The search is among 13 crystals of three elements. The target is a refractive index of 3.065, within 0.030. Calculations are made singly, with PBE in Quantum ESPRESSO 7.5. Relaxation of the structures was done beforehand, with PBEsol. For each candidate, band gap has already been calculated. The results are given in the table.

\begin{tabular}{lr}
\hline
candidate & band gap (eV) \\
\hline
GaAl3N4 (P-43m) & 3.4 \\
Ag2SiF6 (Fm-3m) & 2.4 \\
Sc2InN3 (P-3m1) & 1.0 \\
AlAgO2 (P6\_3/mmc) & 1.6 \\
LaAlO3 (I4/mcm) & 3.6 \\
K2PtCl6 (Fm-3m) & 1.7 \\
K2TiCl6 (Fm-3m) & 2.1 \\
ZrGeO4 (Cmmm) & 1.5 \\
YScF6 (Fm-3m) & 6.9 \\
RbNbO3 (Amm2) & 2.2 \\
YAlO3 (R-3c) & 5.1 \\
LiTaO3 (R3c) & 3.8 \\
K4Br3Cl (Im-3m) & 4.3 \\
\hline
\end{tabular}

The choice is guided by earlier results for crystals of three elements. In these, a larger band gap mostly went with a lower refractive index.

The first candidate is AlAgO2. Its refractive index comes out as 2.416. The result is too low. A smaller band gap is therefore sought. Sc2InN3 is chosen (1.0 eV), and it gives 3.059. The target is met by Sc2InN3, with 3.059. In all, two runs were made.